Sought is a crystal among 8 crystals that contain molybdenum whose basal-plane Drude plasma energy is 3.50 eV (within 0.10 eV). Candidates are calculated one after the other with PBE, using Quantum ESPRESSO 7.5. From earlier calculations, the following values of volume per atom are available for the candidates:

| candidate | structure | volume per atom (Å³) |
|---|---|---|
| MoSb | WC type | 20.00 |
| AlMoN2 | P3m1 | 11.33 |
| MoC | WC type | 10.41 |
| TiMoN2 | P-6m2 | 9.92 |
| NbMoCN | P3m1 | 10.76 |
| MoP | WC type | 14.54 |
| TiMo | P4/mmm | 16.29 |
| NbMo | P4/mmm | 16.81 |

Earlier results for crystals that contain molybdenum show that those with a larger volume per atom mostly have a higher basal-plane Drude plasma energy. This was used to guide the choice of candidates.

MoP is calculated first, and its basal-plane Drude plasma energy comes out as 5.10 eV. The result is above the target. NbMoCN, whose volume per atom is smaller (10.76 Å³), is calculated next, and 3.53 eV is obtained. The target of 3.50 eV is met within the tolerance, so this crystal is the one that was looked for.